# Search over pressure for a chosen minimum direct gap of Ga2BP3 (Imm2)

For Ga2BP3 (Imm2), the pressure giving a minimum direct gap of 2.598 eV, to within 0.020 eV, was sought through a series of calculations with PBE0@PBE in GPAW. The geometries used here came from an earlier relaxation with r2SCAN. Calculations could be carried out only at 0, 5, 10 and 20 GPa.

Starting at 0 GPa, the calculation returned 2.639 eV.

At the outermost setting, the first run had returned a value above the target. The search continued on the one remaining side with 5 GPa, which gave 2.553 eV.

The results for the neighbouring settings 0 GPa and 5 GPa lay on either side of 2.598 eV, and both were outside the tolerance. The closest was 2.639 eV, obtained with 0 GPa. Interpolating linearly between the two results gave about 2.4 GPa for the target.